### Workflow record: mean nearest-neighbour distance of NbN (WC type) controlled by shear strain between [11-20] and [0001]

At which shear strain between [11-20] and [0001] would the mean nearest-neighbour distance of NbN (WC type) come to 2.195 Å, within 0.002 Å? This was determined by PBEsol calculations in the unnamed plane-wave code. Runs were possible only at the following settings: 0, +1.2, +2.4 and +3.6 %.

The first run, at 0 %, gave 2.216 Å. A value that was too high came from the first run, which had used the setting at the end of the range. The search therefore continued with +2.4 % on the only side left, and this run gave 2.194 Å. With the result within the tolerance around the target of 2.195 Å, the search was complete after two runs. The runs, interpolated, gave about +2.29 % as the setting for exactly 2.195 Å.